Picking one of the crystals of space group Pmmm by its maximum zone-centre phonon frequency without LO shift

Goal: find, among 13 crystals of space group Pmmm, one with a maximum zone-centre phonon frequency without LO shift of 355.34 cm⁻¹ (±20.00 cm⁻¹). Each candidate is calculated in turn with PBEsol in the unnamed code.

The volume per atom of every candidate is already known from previous calculations:

```
candidate,volume per atom (Å³)
Ti3NbN4,9.620
AgPtW3Mo3,15.370
BaSrHfSnO6,13.881
RhIrWMo,14.485
BaSrHfTiO6,13.117
CoNiW2,12.826
TiIrSi2,13.482
Ti8Si7Ge,14.290
Ge3SnO8,10.143
HfCoSi2,13.630
AlNiCuIr,12.239
Ti3GeO8,10.129
ZrHfTi2N4,10.588
```

Among crystals of space group Pmmm, those with a larger volume per atom have mostly had a lower maximum zone-centre phonon frequency without LO shift in earlier results. That guides which candidate to try.

RhIrWMo goes first and gives a maximum zone-centre phonon frequency without LO shift of 212.99 cm⁻¹.

Fell short. Next, TiIrSi2, whose volume per atom is smaller at 13.482 Å³, gives 404.15 cm⁻¹.

A linear estimate from the last two points gives a volume per atom of about 13.738 Å³. HfCoSi2 (13.630 Å³) is nearest and gives 368.98 cm⁻¹.

This crystal fits, so the search stops.